How the minimum direct gap of ScGa2InO6 (R3) depends on biaxial strain in the (0001) plane: status of the search

My target is a minimum direct gap of 3.393 eV for ScGa2InO6 (R3), with a tolerance of 0.030 eV. I vary the biaxial strain in the (0001) plane and calculate each setting with r2SCAN in VASP. I have set up calculations at -1.5, -0.75, 0, +0.75 and +1.5 % only. Settings between these values are not possible.

My first calculation was at 0 %. The result is 3.652 eV. This is too high. One run does not tell me which direction to go, so I made a second run at +1.5 %, which gives 3.336 eV.

The runs at 0 % and +1.5 % lie on either side of the target. At +0.75 %, between the two, I get 3.498 eV. Neither +0.75 % nor +1.5 % gives a result within the tolerance, although they are neighbouring settings and the target of 3.393 eV lies between their results. The nearest I can get is +1.5 %, with 3.336 eV. By a straight line between the two results, the target would be reached at about +1.24 %.